At which biaxial strain in the (100) plane does the density of WMo7 (P2/m) reach 11.29 g/cm³, within 0.01 g/cm³? Calculations with PBE in VASP 6.6.1 answer this. The data set covers -0.8, 0, +0.8 and +1.6 % and no other settings.

First run: at 0 %, 11.20 g/cm³. The value so far is too low. Since stretching a crystal usually lowers its density, the next run uses -0.8 %. It gives 11.29 g/cm³. This is close enough to 11.29 g/cm³. The search is complete.